Using PET-OMat-S in UPET, runs at several settings of biaxial strain in the (001) plane are made until the strain normal to the plane of TaWMo (Fmm2) lies within 0.200 % of 0.688 %. Results can be obtained for -1.6, -0.8, +0.8 and +1.6 %, and for no other settings.

Run one is made at +0.8 % and gives −0.797 %. The value so far is too low. Since a crystal that is stretched in a plane usually gets thinner across it, the next setting is −1.6 %, which gives 1.641 %.

The straight line through the last two points meets the target near −0.66 %. Next, then, is −0.8 %, with 0.815 %. With 0.815 % at −0.8 %, the target of 0.688 % is met after three runs.